The question here is at which thickness of a film with (10-10) faces the electron affinity of MgO (P6_3/mmc) reaches 2.26 eV, within 0.01 eV. We answer it with calculations using PBE in VASP. Results can be looked up for the settings 9.1, 12.2, 15.2 and 18.3 Å, but not for any intermediate setting.

At 15.2 Å, the first run gives 2.18 eV. The result is below the target. A single run does not tell us the direction, so a second one follows at 9.1 Å, giving 2.25 eV. That is close enough to the target of 2.26 eV, and the search ends after two runs.